**GeO2 (P3_121): finding the right biaxial strain in the (0001) plane for a target volume per atom**

What biaxial strain in the (0001) plane puts the volume per atom of GeO2 (P3_121) at 12.73 Å³? Within 0.06 Å³ is good enough. We try settings one by one with r2SCAN+D3(BJ) in the unnamed plane-wave code. Runs are possible at -3, -1.5, 0, +1.5 and +3 %. That's the full list.

At +3 %, the result is 13.93 Å³. That's our starting point. So far the value is too high. We know that stretching a crystal usually gives it more volume. So the next setting is +1.5 %. It gives 13.63 Å³.

A linear estimate from the last two runs says about -3.0 %. Closest available is -3 %. It gives 12.70 Å³. That is inside the tolerance. We end the search after three runs.

This table collects the runs we just went through, in order.

```
strain (%)  volume per atom (Å³)
3                          13.93
1.5                        13.63
-3                         12.70
```